Looking for the right maximum zone-centre phonon frequency without LO shift among crystals of two elements

Among 13 crystals of two elements, the aim is one with a maximum zone-centre phonon frequency without LO shift of 359 cm⁻¹, give or take 10 cm⁻¹. The maximum zone-centre phonon frequency without LO shift is calculated with MS2 in GPAW for one candidate after another. The table below lists the volume per atom of each candidate, taken from earlier calculations.

```
candidate           volume per atom (Å³)
NbMo (CsCl type)                   16.48
RbBr (rock salt)                   41.67
GaSb (zinc blende)                 28.52
ZnSe (zinc blende)                 22.59
AlAs (wurtzite)                    22.98
ZnTe (zinc blende)                 27.87
CdSe (zinc blende)                 28.49
GaAs (wurtzite)                    22.97
SiGe (Pmna)                        21.36
TaP (rock salt)                    15.94
CuCl (zinc blende)                 19.41
PbS (rock salt)                    26.16
Li3Au (Fm-3m)                      15.21
```

For crystals of two elements, earlier calculations suggest that the maximum zone-centre phonon frequency without LO shift is mostly lower when the volume per atom is larger. The choice of candidates follows that trend.

Starting with NbMo, the calculation gives 259 cm⁻¹. To bring the value up, a crystal with a smaller volume per atom is chosen: Li3Au, at 15.21 Å³. It gives 380 cm⁻¹. Above the target, then. Next in line is TaP, chosen for its larger volume per atom of 15.94 Å³, and it gives 274 cm⁻¹. In the end, no crystal turned up. Between 15.21 Å³ and 15.94 Å³ is where the volume per atom of the sought crystal ought to fall, according to both the rule behind the search and the values obtained so far, but every candidate not yet tried lies outside that band. The best near miss was Li3Au, at 380 cm⁻¹.